The question is which biaxial strain in the (001) plane brings the maximum zone-centre phonon frequency without LO shift of Sc2InN3 (I4/mmm) to 566.9 cm⁻¹ within 0.6 cm⁻¹. I calculate this with PBEsol in VASP 6.6.1. Only the settings -0.75, 0, +0.75 and +1.5 % can be calculated here.

My first run is at 0 % and yields 571.5 cm⁻¹. Too high so far. Since a single run does not fix the direction, I run at +0.75 % as well and get 575.6 cm⁻¹.

From a straight line through the last two points, the target should lie at about -0.84 %. The closest setting I can use is -0.75 %, and it gives 566.9 cm⁻¹. This falls within the tolerance, so I ended the search.